### Crystals of space group Cm that contain arsenic: selecting by effective hole mass

Question: which of 10 crystals of space group Cm that contain arsenic has an effective hole mass of 0.05 mₑ, within 0.01 mₑ? The effective hole mass is calculated with LAK in VASP, one candidate at a time. The crystal structures were relaxed beforehand with a different method, r2SCAN.

Below is the band gap for each candidate, taken from earlier calculations.

| candidate | band gap (eV) |
|---|---|
| Al5SbAs3P | 1.56 |
| Al2GaAsP2 | 2.16 |
| Al6AsP5 | 2.30 |
| GaIn2AsP2 | 1.34 |
| AlGaSbAs | 0.53 |
| Ga5SbAs3P | 1.17 |
| GaAlAs2 | 1.82 |
| In5SbAs3P | 0.43 |
| Ga5InSb5As | 0.40 |
| Ga3In3Sb5As | 0.34 |

For crystals of space group Cm that contain arsenic, a larger band gap mostly goes with a larger effective hole mass. We use this to pick the next candidate.

1. The search begins with Al2GaAsP2, whose effective hole mass is 0.32 mₑ.
2. The last result is too high. So a crystal with a smaller band gap is next: In5SbAs3P, with 0.43 eV. It gives 0.09 mₑ.
3. The result is above the target. So the next pick is Ga3In3Sb5As, with a smaller band gap of 0.34 eV. It gives 0.06 mₑ.

This is the crystal that was sought.